Which pressure gives Al2InAs2P (I-4m2) a density of 4.159 g/cm³, to a tolerance of 0.005 g/cm³? Runs with PBEsol in the unnamed plane-wave code settle the question. Only the settings 0, 0.5, 1 and 2 GPa may be used for the runs.

The initial run is made at 0 GPa and gives 4.102 g/cm³. The value so far is too low. Since pressure raises the density, the next setting is 0.5 GPa, which gives 4.130 g/cm³. From the last two runs, a linear estimate puts the target at about 1.02 GPa. At 1 GPa, the nearest setting to this, the result is 4.158 g/cm³. The result meets the target within the tolerance, and the search stops here, after three runs.